Crystals of three elements: screening by degree of spin polarisation near the Fermi level

The degree of spin polarisation near the Fermi level of 9 crystals of three elements is calculated one candidate at a time, with PBE+D2 in Quantum ESPRESSO, until one comes within 2 % of 16 %. Before these calculations, the structures had been relaxed with PBEsol. The mean atomic mass of each candidate is already known and is listed below.

| candidate | structure | mean atomic mass (u) |
|---|---|---|
| CoNi2Cu | R3m | 59.97 |
| CaMn2S3 | P-3m1 | 41.02 |
| Ni2CuRu | R3m | 70.50 |
| FeCoNi2 | R-3m | 58.04 |
| Co8GeN | P-42m | 55.81 |
| ZnFe3C | Pm-3m | 48.99 |
| CoNi2Ru | R-3m | 69.35 |
| MnPd2As | Heusler | 85.67 |
| Sr2RhO4 | I4/mmm | 48.88 |

Previous results for crystals of three elements show mean atomic mass and degree of spin polarisation near the Fermi level varying in opposite directions in most cases, those with a higher mean atomic mass having a lower degree of spin polarisation near the Fermi level. This was used to direct the search.

The first candidate is Co8GeN, with a calculated degree of spin polarisation near the Fermi level of 36 %. To lower the result, a candidate with a higher mean atomic mass is selected: CoNi2Ru (69.35 u), giving 33 %. Since the result is too high, MnPd2As is chosen next for its higher mean atomic mass of 85.67 u. Its calculated value is 10 %. The result lies below the target, so Ni2CuRu, whose mean atomic mass is lower at 70.50 u, is calculated next. It yields 16 %. Its value lies within the tolerance, and it is thus the crystal sought.